### Target volume per atom in crystals that contain gadolinium

The question is which of 9 crystals that contain gadolinium reaches a volume per atom of 11.2 Å³, with a tolerance of 0.4 Å³. Candidates are calculated individually with LDA in VASP 6.6.1. Each candidate's mean atomic mass is known beforehand and is given in the table below.

| candidate | structure | mean atomic mass (u) |
|---|---|---|
| GdScO3 | P3m1 | 50.0 |
| GdRu2 | cubic Laves | 119.8 |
| GdAu | CsCl type | 177.1 |
| La3GdO6 | P3m1 | 67.0 |
| GdAlO3 | P3m1 | 46.4 |
| GdSc | CsCl type | 101.1 |
| Gd2SO2 | P-3m1 | 75.7 |
| GdScAlN3 | Imm2 | 45.2 |
| GdYO3 | P3m1 | 58.8 |

The choice is guided by earlier results for crystals that contain gadolinium: a larger volume per atom is mostly found where the mean atomic mass is higher.

The first candidate is Gd2SO2, with a volume per atom of 16.3 Å³. To bring the value down, GdScAlN3 is calculated next, with a lower mean atomic mass of 45.2 u. It yields 11.4 Å³. This is within the tolerance. The search ends after two runs with this crystal.